Goal: find the strain along [0001] under uniaxial stress that brings the volume per atom of GeSeS (P3m1) to 19.942 Å³ within 0.010 Å³, using PBEsol+D3 calculations in GPAW 26.7.0. The settings open to me are -1.5, -1, -0.5 and 0 %. Nothing in between can be run.

The first run, at 0 %, gives 20.100 Å³.

The value so far is too high. Since stretching a crystal usually gives it more volume, I moved to -0.5 %, which gave 20.010 Å³.

From the last two runs, a linear estimate points to about -0.88 %, so I chose -1 % as the nearest available setting. It gives 19.936 Å³.

This is close enough to the target of 19.942 Å³, and the search ends after three runs.

Below is a summary of each run mentioned so far, kept in the order they were made.

<table>
<tr><th>strain (%)</th><th>volume per atom (Å³)</th></tr>
<tr><td>0</td><td>20.100</td></tr>
<tr><td>-0.5</td><td>20.010</td></tr>
<tr><td>-1</td><td>19.936</td></tr>
</table>